**Which shear strain between [0001] and [1-100] gives Mg3ZnSe4 (R-3m) the wanted minimum direct gap**

I looked for the shear strain between [0001] and [1-100] at which the minimum direct gap of Mg3ZnSe4 (R-3m) comes to 1.167 eV, within 0.010 eV, using PBEsol in VASP. Settings other than 0, +2.25, +4.5 and +6.75 % cannot be run.

The first run, at 0 %, gives 1.230 eV.
With the first run at the limit of the range giving a value that was too high, every remaining setting lies on one side of it. Next in line was +4.5 %, which gave 1.077 eV.
Drawing a straight line through the last two results puts the target near +1.9 %. I ran the nearest setting, +2.25 %, and got 1.160 eV.
That is close enough to 1.167 eV, so no further runs are needed.

For reference, the full list of runs, oldest first:

| strain (%) | minimum direct gap (eV) |
|---|---|
| 0 | 1.230 |
| 4.5 | 1.077 |
| 2.25 | 1.160 |